The lattice parameter c of FeCo9 (Amm2) as a function of pressure

The question here: at what pressure does the lattice parameter c of FeCo9 (Amm2) reach 21.4058 Å, within 0.0100 Å? We answer it with PBE calculations in the unnamed plane-wave code. Keep in mind that the runs are limited to 0, 1.5, 3 and 6 GPa.

At 0 GPa, the first result is 21.6041 Å. We are too high at the moment. Recall that pressure usually shortens the lattice parameters. Following that, we try 3 GPa next, which gives 21.5043 Å. Going by a straight line through the two latest runs, the target sits at about 6.0 GPa. We run at 6 GPa and obtain 21.4094 Å. That is within the tolerance, so the search ends here after three runs.